At what biaxial strain in the (0001) plane does WN (wurtzite) arrive at a mean nearest-neighbour distance of 2.0037 Å, give or take 0.0060 Å? The search below answers this with MACE-MPA-0 calculations in MACE. Because runs can only be performed at 0, +1, +2 and +3 %, the question comes down to choosing among these settings.

At 0 %, the opening run comes out at 2.0952 Å. The search began at the edge of the range, where the result turned out too high. That narrowed the options to settings on one side only, and the following run, with +1 %, gives 2.0453 Å. Fitting a straight line to the last two points puts the target near +1.8 %. At +2 %, the nearest setting available, the result is 2.0033 Å. The result sits close enough to the target to count as a hit, and the search finishes after three runs.